We look for the strain along [001] under uniaxial stress that brings the mean nearest-neighbour distance of SrCa3Hg2Sn2 (P-4m2) to 3.354 Å, with a tolerance of 0.002 Å, using PET-MAD-S 1.6 calculations in UPET. Calculations are possible at -1.5, 0, +1.5 and +3 %, but not at any setting in between.

A first run at 0 % yields 3.342 Å. The value so far is too low. Since stretching a crystal usually moves its atoms apart, the next setting should be +3 %, which gives 3.367 Å. A straight line through the last two runs reaches the target at about +1.4 %. The nearest available setting is +1.5 %, which gives 3.354 Å. This is within the tolerance, so the search stops here.